This section identifies which of 12 crystals that contain gallium reaches a maximum zone-centre phonon frequency without LO shift of 324.21 cm⁻¹ to within 20.00 cm⁻¹. Each candidate is calculated in turn with PET-OMAD-S+D3(BJ) in UPET. The candidates and their known mean atomic mass are as follows.

```
candidate       structure  mean atomic mass (u)
Ga4InSb5            I-4m2                100.25
GaB2Sb2As            Imm2                 68.30
Be2GaN2Cl           P-6m2                 25.20
AlGa3B4Sb4N4        P-6m2                 51.40
AlGa3BiAs3           Amm2                 83.74
AlGa2InAs4          P-4m2                 72.62
AlGa3InN5              Cm                 42.10
YAl4GaN6               Cm                 29.22
ScAl2GaN4           P-42m                 28.08
Al2GaSb3             P3m1                 81.49
GaSb          zinc blende                 95.74
Sc2AlGa2N5            R3m                 32.64
```

Earlier results for crystals that contain gallium link a higher mean atomic mass to a lower maximum zone-centre phonon frequency without LO shift in most cases, and the candidates are chosen accordingly. We start with AlGa2InAs4, which gives 371.81 cm⁻¹. Since the result exceeds the target, the next candidate has a higher mean atomic mass. This is AlGa3BiAs3 (83.74 u), which gives 330.71 cm⁻¹. The value for AlGa3BiAs3, 330.71 cm⁻¹, meets the target of 324.21 cm⁻¹ after two runs.